This search looks for a net spin moment per atom of 1.07 μB, within 0.06 μB, among 12 films that contain cobalt. Each candidate is calculated in turn with PBEsol in VASP 6.6.1. The table gives the density of states near the Fermi level of the candidates, taken from earlier calculations.

```json
[
  {"candidate": "CoCuPt2(110)", "crystal structure": "Pmmm", "film": "8.6 Å", "DOS within 0.2 eV of the Fermi level (states/eV per atom)": 1.0},
  {"candidate": "CoCu(10-10)", "crystal structure": "P-3m1", "film": "4.3 Å", "DOS within 0.2 eV of the Fermi level (states/eV per atom)": 0.9},
  {"candidate": "MnFe2Co2(001)", "crystal structure": "C2/m", "film": "4.4 Å", "DOS within 0.2 eV of the Fermi level (states/eV per atom)": 1.3},
  {"candidate": "FeCo2WP2(100)", "crystal structure": "Pmn2_1", "film": "3.6 Å", "DOS within 0.2 eV of the Fermi level (states/eV per atom)": 1.0},
  {"candidate": "Al3Co3Cu3Ir(11-20)", "crystal structure": "–", "film": "8 Å, Co at the surface", "DOS within 0.2 eV of the Fermi level (states/eV per atom)": 0.7},
  {"candidate": "Co2NiPd(11-20)", "crystal structure": "R-3m", "film": "5.1 Å", "DOS within 0.2 eV of the Fermi level (states/eV per atom)": 1.4},
  {"candidate": "Fe2Co5(100)", "crystal structure": "C2/m", "film": "12.2 Å", "DOS within 0.2 eV of the Fermi level (states/eV per atom)": 1.0},
  {"candidate": "Co2Ni3Si5(010)", "crystal structure": "–", "film": "8 Å, Co at the surface", "DOS within 0.2 eV of the Fermi level (states/eV per atom)": 0.5},
  {"candidate": "CoRh(001)", "crystal structure": "C2/m", "film": "7.9 Å", "DOS within 0.2 eV of the Fermi level (states/eV per atom)": 1.5},
  {"candidate": "Co3Pt(111)", "crystal structure": "Cu3Au type", "film": "8.3 Å", "DOS within 0.2 eV of the Fermi level (states/eV per atom)": 1.1},
  {"candidate": "Co2Cu(10-10)", "crystal structure": "P-3m1", "film": "10.7 Å", "DOS within 0.2 eV of the Fermi level (states/eV per atom)": 0.9},
  {"candidate": "CoNiCu2(100)", "crystal structure": "I-4m2", "film": "5.3 Å", "DOS within 0.2 eV of the Fermi level (states/eV per atom)": 1.3}
]
```

The choice of candidates follows a trend in earlier results for films that contain cobalt. There, a higher density of states near the Fermi level mostly comes with a larger net spin moment per atom.

We start with CoNiCu2(100), which gives 0.57 μB.

This falls short of the target. The next candidate has a higher density of states near the Fermi level. We choose CoRh(001), with 1.5 states/eV per atom, which yields 1.23 μB.

We draw a straight line through the last two results. It places the target near a density of states near the Fermi level of 1.5 states/eV per atom. The nearest remaining candidate, Co2NiPd(11-20) at 1.4 states/eV per atom, gives 1.11 μB.

The target, 1.07 μB, is thus met by this crystal. In total the search took three runs.